**Maximum atomic spin moment among films with (11-20) faces**

Our aim was to find a candidate among 11 films with (11-20) faces with a maximum atomic spin moment within 0.09 μB of 3.18 μB. The calculations were done one crystal at a time in SIESTA 5.4.2 with PBEsol. The geometries were relaxed first, using PBE, and then kept fixed for these calculations. The table below lists the density of states near the Fermi level of each candidate, taken from earlier calculations.

| candidate | crystal structure | film | DOS within 0.2 eV of the Fermi level (states/eV per atom) |
|---|---|---|---|
| CoNiRu(11-20) | P3m1 | 3.9 Å | 1.7 |
| AlCoAg(11-20) | P3m1 | 4.2 Å | 0.9 |
| NiPd(11-20) | R-3m | 6.7 Å | 1.7 |
| CoCu(11-20) | WC type | 6.2 Å | 1.2 |
| Mn2TeS(11-20) | R3m | 6.3 Å | 0.5 |
| FePd(11-20) | R-3m | 6.8 Å | 1.0 |
| TiMnSbAs(11-20) | P3m1 | 3.7 Å | 0.5 |
| MnCoGe(11-20) | P6_3/mmc | 4.1 Å | 0.9 |
| Fe3Co2Ni(11-20) | P-3m1 | 8.0 Å | 0.9 |
| FeSb(11-20) | NiAs type | 8.0 Å | 1.4 |
| MnCoS2(11-20) | R-3m | 5.3 Å | 0.7 |

Among films with (11-20) faces, earlier results show that a smaller maximum atomic spin moment is mostly found where the density of states near the Fermi level is higher. This guided our choice.

We started with CoNiRu(11-20), which gives 1.83 μB. This is lower than we want, so we went to CoCu(11-20), whose density of states near the Fermi level of 1.2 states/eV per atom is lower. We get 1.90 μB. Since this is too low, the next candidate should have a lower density of states near the Fermi level. We chose MnCoS2(11-20) (0.7 states/eV per atom) and got 3.94 μB. Since this is too high, the next candidate should have a higher density of states near the Fermi level. We chose FePd(11-20) (1.0 states/eV per atom) and got 3.18 μB. That does it. FePd(11-20) comes out at 3.18 μB, and we reached the target of 3.18 μB in four runs.